Calculations with PW91 in FLEUR MaX-R8.1 were run one candidate at a time to find which of 8 crystals of two elements had a Fermi velocity of 4.6 ×10⁵ m/s, within 0.1 ×10⁵ m/s. The crystal structures had been relaxed beforehand with PBE+D3(BJ).

For all candidates, the mean atomic mass was available in advance, as listed in the following table.

```json
[
  {"candidate": "InTe", "structure": "NiAs type", "mean atomic mass (u)": 121},
  {"candidate": "TiTe2", "structure": "CdI2 type", "mean atomic mass (u)": 101},
  {"candidate": "HfTe2", "structure": "CdI2 type", "mean atomic mass (u)": 145},
  {"candidate": "ZrTe2", "structure": "CdI2 type", "mean atomic mass (u)": 115},
  {"candidate": "PtTe2", "structure": "CdI2 type", "mean atomic mass (u)": 150},
  {"candidate": "TiS2", "structure": "CdI2 type", "mean atomic mass (u)": 37},
  {"candidate": "PtTe", "structure": "R-3m", "mean atomic mass (u)": 161},
  {"candidate": "PtSe2", "structure": "CdI2 type", "mean atomic mass (u)": 118}
]
```

Earlier results for crystals of two elements showed that those with a higher mean atomic mass mostly had a higher Fermi velocity, and this guided the choice of candidates. The first candidate was PtTe, whose Fermi velocity came out at 8.3 ×10⁵ m/s. Because the last result was too high, TiTe2, with a lower mean atomic mass of 101 u, was calculated next and gave 4.6 ×10⁵ m/s. With this result close enough to 4.6 ×10⁵ m/s, the search among the crystals was complete.